Adjusting the share of Si replaced by C to set the lattice parameter a of Si (C2/m)

We look for the share of Si replaced by C that brings the lattice parameter a of Si (C2/m) to 11.1037 Å, with a tolerance of 0.2000 Å. The calculations use Tersoff as implemented in LAMMPS. The choice is restricted to the settings 0, 12.5, 50, 75 and 100 %, since runs are possible at these values only.

We start at 100 %, which gives 9.1933 Å. With the first run already at an end of the range and its value too low, there was just one direction left to go. Moving that way to 75 % gave 10.5216 Å.

We are heading in the right direction but are not there yet. A run at 12.5 %, further along, gives 13.0624 Å. From a linear estimate based on the last two runs, the target lies at about 61 %. Running at 50 %, the nearest available setting, yields 11.1593 Å. Since this lies within the tolerance, no further runs are needed.